To find the strain along [100] under uniaxial stress at which the band gap of ZrHfBr4Cl4 (P2) is 3.189 eV, within 0.005 eV, I ran a series of calculations with rSCAN in Quantum ESPRESSO. I should add that the structures used here had already been relaxed with PBE+D3(BJ). The settings open to us are -1.5, 0, +1.5 and +3 %, and no other values can be run.

To begin with I tried 0 %, which gave 3.226 eV. It was too high, and without a second point I had no idea which way to go, so I ran -1.5 % as well, giving 3.244 eV. A straight line through the last two runs reaches the target at about +3.1 %, and the nearest setting available is +3 %, which gave 3.154 eV. From a linear estimate based on the last two runs, the target should lie near +1.2 %, so I went to the nearest available setting, +1.5 %, and got 3.186 eV. Since this lies within the tolerance, the search was complete after four runs.